Which of 12 crystals that contain vanadium has a formation energy of -0.3801 eV/atom, within 0.0700 eV/atom? We calculate the formation energy with PBEsol in Quantum ESPRESSO, one candidate at a time.

Earlier calculations give the mean nearest-neighbour distance of each candidate, as the following table lists.

\begin{tabular}{lrr}
\hline
candidate & structure & mean nearest-neighbour distance (Å) \\
\hline
ZrV2B6 & R-3m & 1.9454 \\
TiVAl2 & P4/mmm & 2.7084 \\
VPbSeO2 & P4/mmm & 2.2297 \\
VCr3Si4 & R3 & 2.3077 \\
ScVMnCo & P4mm & 2.4940 \\
Ti2VWSi4 & Pmmm & 2.5037 \\
VGaO4 & Cmcm & 1.7501 \\
ZrTiVC2 & R3m & 2.1140 \\
CsVCl3 & P6\_3/mmc & 2.6535 \\
TaV & Cmmm & 2.6717 \\
VInFe2 & Heusler & 2.5460 \\
NbVMo & I4mm & 2.6648 \\
\hline
\end{tabular}

To choose among the candidates, the search uses what earlier results show for crystals that contain vanadium, namely that a larger mean nearest-neighbour distance mostly comes with a higher formation energy.

We begin with NbVMo and obtain -0.0667 eV/atom. Too high, so we pick a crystal with a smaller mean nearest-neighbour distance, namely VInFe2 at 2.5460 Å. It yields 0.0509 eV/atom. Against the rule of thumb, VInFe2 takes us further from the target. The mean nearest-neighbour distance does not decide the outcome alone. Since the value is too high, we choose VCr3Si4, with a smaller mean nearest-neighbour distance of 2.3077 Å. The calculation gives -0.4036 eV/atom. With this result, the search has found the crystal it needs.